For 11 crystals of three elements, the question is which one has a density of 5.44 g/cm³ within 0.40 g/cm³. Runs use PBEsol with VASP, one crystal at a time.

Each candidate with its known mean atomic mass:

```
candidate,structure,mean atomic mass (u)
LiLaSi,P6_3/mmc,57.98
ScSiO,R-3m,29.68
CrNiSb,P-62m,77.48
Ta2CN,P3m1,96.98
CaHgP,P-62m,90.55
AlPtRu,Cmcm,107.71
CoPtSi2,P2_1,77.55
CaGe2Sn2,P-3m1,84.55
NiAgIr6,P-6m2,164.99
Li6Br3N,Fm-3m,29.54
Ga5In3As8,Pm,80.78
```

Earlier results for crystals of three elements show that those with a higher mean atomic mass mostly have a higher density. This trend guides the choice of candidates, and it applies only to crystals of three elements.

The first candidate is CaHgP, with a density of 6.87 g/cm³.

The next candidate, Ga5In3As8, has a lower mean atomic mass of 80.78 u and gives 5.44 g/cm³.

This crystal is the one sought, and the search ends after two runs.